The question addressed is at which biaxial strain in its plane the mean nearest-neighbour distance of Ge2PBr (single layer) reaches 2.5031 Å, within 0.0004 Å. This is answered by PBE calculations in VASP. Runs are possible at -2.4, -1.2, 0, +1.2 and +2.4 % and at no other settings.

A first run was made at -1.2 %, giving 2.5005 Å. The value obtained so far is too low. Since stretching a crystal usually moves its atoms apart, the next run is made with +1.2 %, which gives 2.5030 Å. The value is accepted, since it falls within the tolerance of the target. The search ends after two runs.